We want the density of Zn2SeS (P3m1) to equal 4.84 g/cm³, within 0.01 g/cm³. The setting we vary is the biaxial strain in the (0001) plane. Each run is a PBEsol calculation in the unnamed plane-wave code. Keep in mind that only a few settings are available. They are -3.6, -2.4, -1.2 and 0 %.

First we try -3.6 %. We obtain 5.08 g/cm³. The current value is too high. Here the physics helps, since stretching a crystal usually lowers its density. The next setting is therefore -1.2 %. It gives 4.92 g/cm³. From the last two runs, a linear estimate gives about 0.0 %. The nearest available setting is 0 %. It yields 4.84 g/cm³. That is what we wanted. The target of 4.84 g/cm³ is reached within the tolerance, and the search ends after three runs.